The objective is a density of 8.64 g/cm³ for WMoO4 (Cm), to within 0.02 g/cm³, by adjusting the pressure. Each run is a rev-vdW-DF2 calculation in CP2K. Only the following settings can be evaluated: 0, 1, 2, 3 and 4 GPa.

The first run, at 0 GPa, gives 8.40 g/cm³.

At this stage the result is too low. It is known that pressure raises the density. The search therefore moves to 2 GPa, where the value is 8.65 g/cm³.

The result is close enough to the target, and the search stops after two runs.